Here is how I searched the 14 crystals of space group Cm for one with a longitudinal speed of sound of 4.879 km/s, to within 0.100 km/s. Each longitudinal speed of sound was calculated separately with PBE in the unnamed plane-wave code. From earlier calculations, the mean nearest-neighbour distance of each candidate is already known, as the table below shows.

```
candidate	mean nearest-neighbour distance (Å)
MnZnS2	2.35
Al3In3Bi3As2P	2.57
SiGe2Sn	2.48
ZnHg2Te2S	2.55
Sn4TeSe2S5	2.66
Ga2AsP	2.41
Al5InAs5P	2.45
Ga5InP6	2.39
Si2Ge4SnPb	2.50
NbVW2	2.70
ScAlGa2N4	2.08
GePb4Te2Se3	2.94
Cd3TeSeS	2.65
GaIn2P3	2.47
```

For crystals of space group Cm, earlier results show the mean nearest-neighbour distance and longitudinal speed of sound mostly move in opposite directions: where the mean nearest-neighbour distance is larger, the longitudinal speed of sound is mostly lower. That guided the choice. My first choice was MnZnS2, and its longitudinal speed of sound turned out to be 5.026 km/s. This was too high, which called for a larger mean nearest-neighbour distance. I chose Ga5InP6 at 2.39 Å, and the result was 5.711 km/s. The rule of thumb failed for Ga5InP6, whose result lay further from the target, so the mean nearest-neighbour distance alone does not settle it. The search continued from that point. Since the result was above the target, I moved to Si2Ge4SnPb, with a larger mean nearest-neighbour distance of 2.50 Å, and got 4.296 km/s. A linear estimate from the last two results gives a mean nearest-neighbour distance of roughly 2.45 Å, so I took Al5InAs5P, the nearest of those left at 2.45 Å, and got 5.554 km/s. That is too high, so next I took a crystal with a larger mean nearest-neighbour distance: SiGe2Sn, whose mean nearest-neighbour distance is 2.48 Å. It gave 4.810 km/s. That matches 4.879 km/s, so this crystal is the one the search was after.